The task is to find which of 12 crystals that contain barium has a formation energy of -3.244 eV/atom, within 0.060 eV/atom. The formation energy is calculated for one candidate at a time with HSE06 in VASP 6.6.1. The table below lists the mean nearest-neighbour distance of each candidate, taken from earlier calculations.

| candidate | mean nearest-neighbour distance (Å) |
|---|---|
| Ba6GeO8 (Fm-3m) | 2.3562 |
| Ba2Ca2BiSbS (I4mm) | 3.0253 |
| BaBr2 (fluorite) | 3.3444 |
| Ba4SO3 (Cmce) | 2.6711 |
| Ba2MgO3 (P-3m1) | 2.5166 |
| BaGeF6 (R-3m) | 1.9299 |
| BaTiO3 (P4mm) | 2.0735 |
| BaScNbSnO6 (R3m) | 2.1049 |
| Ba2TiNbO6 (Fm-3m) | 2.1795 |
| BaTiS3 (cubic perovskite) | 2.5958 |
| BaSr3Ni4O8 (Imm2) | 2.0477 |
| BaSrSnO4 (Cmc2_1) | 2.1901 |

The selection relies on a trend seen in earlier results for crystals that contain barium: a larger mean nearest-neighbour distance mostly accompanies a higher formation energy.

The first calculation, for BaSr3Ni4O8, gives -2.075 eV/atom. This is above the target, so a crystal with a smaller mean nearest-neighbour distance is taken next: BaGeF6, with a mean nearest-neighbour distance of 1.9299 Å. It gives -3.246 eV/atom. The result agrees with the target of -3.244 eV/atom within the tolerance, and this crystal is therefore the one that was sought.